To identify the strain along [010] under uniaxial stress giving a band gap of 2.90 eV (tolerance 0.01 eV) for SiGeO4 (Cmmm), we performed revPBE calculations in FLEUR at several settings. Structural relaxation had been carried out with PBEsol before the present calculations. Runs are available at 0, +1, +2 and +3 % and at no other settings.

At +1 %, the calculated value is 3.07 eV. The value exceeds the target. To establish the direction of change, we ran a second calculation at +3 %, which yields 2.90 eV. This lies within the tolerance, and the search ends here.